We determine at what biaxial strain in the (0001) plane the mean nearest-neighbour distance of SnS2 (CdI2 type) comes to 2.5527 Å within a tolerance of 0.0010 Å. The calculations are carried out with LDA in ABINIT 10.8.3. Runs are available at -2.4, -1.6, -0.8 and 0 % and at no other setting.

We begin at 0 %, where the calculation yields 2.5610 Å. As the current result is too high and stretching a crystal usually moves its atoms apart, the search continues on the side this indicates, with −1.6 %. That run gives 2.5455 Å.

Fitting a straight line to the last two results suggests a setting of about −0.86 %. The run at −0.8 %, which is closest to this estimate, gives 2.5532 Å. That is close enough to the target, so the search stops at this point, having taken three runs.